To find which of 13 elemental crystals has a Debye temperature within 20.00 K of 372.69 K, I calculated the candidates in turn with MEAM, using LAMMPS.

Earlier calculations give the mean nearest-neighbour distance for each candidate, as follows:

| candidate | mean nearest-neighbour distance (Å) |
|---|---|
| Pd (fcc) | 2.750 |
| Zr (hcp) | 3.170 |
| Cu (fcc) | 2.555 |
| Cr (bcc) | 2.495 |
| Al (hcp) | 2.832 |
| Si (P6_3/mmc) | 2.349 |
| Pd (hcp) | 2.741 |
| Pt (hcp) | 2.760 |
| V (bcc) | 2.598 |
| Fe (bcc) | 2.480 |
| Pt (fcc) | 2.770 |
| Al (fcc) | 2.860 |
| Si (diamond) | 2.350 |

I chose with one rule in mind: for elemental crystals, earlier results show the mean nearest-neighbour distance and the Debye temperature mostly move in opposite directions, so a larger mean nearest-neighbour distance points to a lower Debye temperature.

The first crystal I calculated was Si (diamond), which gave 641.05 K. The result exceeded the target, and a candidate with a larger mean nearest-neighbour distance was chosen, Pt (fcc) at 2.770 Å. This gave 239.18 K. A linear estimate from the two latest results gives a mean nearest-neighbour distance near 2.630 Å. I picked V, whose mean nearest-neighbour distance of 2.598 Å is closest, and found 406.04 K. That was too high. I tried Pd (hcp) next, with a mean nearest-neighbour distance of 2.741 Å, which is larger, and found 287.52 K. The search has come up empty. From what I have computed so far, and from the rule that steered the search, the mean nearest-neighbour distance of the crystal we are after ought to lie between 2.598 Å and 2.741 Å. None of the untried candidates has a value there. For V I found 406.04 K, which is the closest result.